Among 11 crystals of four elements, a crystal is sought whose maximum zone-centre phonon frequency without LO shift is 694 cm⁻¹, within 20 cm⁻¹. Each candidate is calculated in turn with SevenNet-l3i5+D3(BJ), using SevenNet.

Values of volume per atom from prior calculations are available for all candidates:

<table>
<tr><th>candidate</th><th>structure</th><th>volume per atom (Å³)</th></tr>
<tr><td>Mg4Cd3Se3S4</td><td>R3m</td><td>25.02</td></tr>
<tr><td>LaYSc2O6</td><td>R32</td><td>12.93</td></tr>
<tr><td>Sr2ScBiO6</td><td>P4/mmm</td><td>14.41</td></tr>
<tr><td>ZrHfPb2O6</td><td>P4mm</td><td>14.56</td></tr>
<tr><td>CdAu2GeSe4</td><td>I-42m</td><td>26.36</td></tr>
<tr><td>Sr2ScBiO6</td><td>C2/c</td><td>14.05</td></tr>
<tr><td>Na2NbBiO6</td><td>R3</td><td>12.68</td></tr>
<tr><td>BaZrSi2O7</td><td>Imma</td><td>10.77</td></tr>
<tr><td>ScAlCu2O4</td><td>C2/m</td><td>11.35</td></tr>
<tr><td>Cs2ZnCdO3</td><td>Pc</td><td>19.17</td></tr>
<tr><td>Na2CaH2Cl2</td><td>P4/mmm</td><td>23.46</td></tr>
</table>

Within crystals of four elements, earlier data show that crystals with a larger volume per atom mostly have a lower maximum zone-centre phonon frequency without LO shift. This is used to direct the search.

1. For the first candidate, Na2NbBiO6, the maximum zone-centre phonon frequency without LO shift is found to be 777 cm⁻¹.
2. The result exceeds the target, so the search turns to a larger volume per atom. With Sr2ScBiO6 (C2/c), whose volume per atom is 14.05 Å³, the value is 699 cm⁻¹.

The crystal therefore meets the requirement, and the search stops after two runs.